Of 10 crystals that contain silicon, which reaches an effective hole mass of 1.439 mₑ, within 0.040 mₑ? Calculations with LDA in CP2K answer this, one candidate at a time.

For each candidate, the minimum direct gap from earlier calculations is:

```
candidate              minimum direct gap (eV)
SiPbC2 (P3m1)                              1.7
MgSiO3 (Pnma)                              6.1
Ag2SiTe3 (Cmc2_1)                          0.6
MgSiF6 (P4/mmm)                            2.0
TiNiSi (half-Heusler)                      1.3
SiGe5 (P2_1)                               0.7
SiC (wurtzite)                             4.0
SiC3 (P-4m2)                               1.9
Si7SnC8 (Pm)                               1.7
SiGe2 (Imm2)                               1.0
```

Among crystals that contain silicon, those with a larger minimum direct gap have mostly had a larger effective hole mass in earlier results, and the search uses this.

The search starts with SiGe5, which gives 0.336 mₑ. The result lies below the target, so SiC is tried next, as its minimum direct gap is larger (4.0 eV). It gives 0.767 mₑ. The value falls short of the target, so the next candidate has a larger minimum direct gap. MgSiO3, at 6.1 eV, gives 1.413 mₑ. The result is within the tolerance. This crystal is the one sought, found after three runs.